At which biaxial strain in the (0001) plane does the mean nearest-neighbour distance of MgHgS2 (R3m) reach 2.452 Å, within 0.001 Å? We answer this with LDA calculations in VASP. The calculations can be set up for the following settings and no others: -3.6, -2.4, -1.2 and 0 %.

The search begins at -1.2 %, with a result of 2.444 Å.

So far the result is too low. We know that stretching a crystal usually moves its atoms apart. This points to 0 % as the next setting, which gives 2.451 Å. This falls within the tolerance. The search is complete after two runs.